The aim was an in-plane stress of -9.51 GPa for Ni3PdSi4 (Pm), with a tolerance of 0.90 GPa, reached by varying the biaxial strain in the (001) plane. All runs were done in VASP 6.6.1 at the PBEsol level. Runs were available for -3, -1.5, +1.5 and +3 %, and only for these.

A first run was made at +3 %. It gave 7.45 GPa.

The result up to this point was too high, and more stretching needs more tensile stress. The search accordingly moved to +1.5 %, where the value was 4.19 GPa.

Moving in the same direction, the next run was at -3 %, which gave -9.83 GPa.

The result lay within the tolerance of the target, so no further runs were made.